**Finding the thickness of a film with (110) faces that gives CdS (zinc blende) the wanted electron affinity**

At what thickness of a film with (110) faces does the electron affinity of CdS (zinc blende) come to 4.396 eV, within 0.020 eV? This is settled by calculations with Quantum ESPRESSO 7.5 using PBEsol. In practice this question can only be addressed at 6.2, 8.2, 10.3 and 12.4 Å, since these are the only settings at which runs are possible.

The search begins at 8.2 Å, where the result is 4.335 eV.

This value is too low, and since a single run cannot show which direction to take, a second run is made at 10.3 Å, giving 4.404 eV. This value is within the tolerance of the target, so no further runs were needed, and the search was complete after two runs.